# Determination of the pressure at which Zn3Bi2 (Pn-3m) attains a target mean nearest-neighbour distance

For Zn3Bi2 (Pn-3m), the pressure giving a mean nearest-neighbour distance of 2.7368 Å, with a tolerance of 0.0050 Å, was searched for. The calculations were carried out at the PBEsol level using GPAW. Runs are available at 0, 1.5, 3 and 6 GPa only.

Initially, 0 GPa was used, and 2.7893 Å was obtained. A value that is too high has been obtained up to this point. Since pressure usually brings the atoms closer together, the setting 3 GPa is selected next, and the result is 2.7352 Å. This lies within the tolerance, and the search is ended. Interpolation between the runs places the exact target of 2.7368 Å at about 2.91 GPa.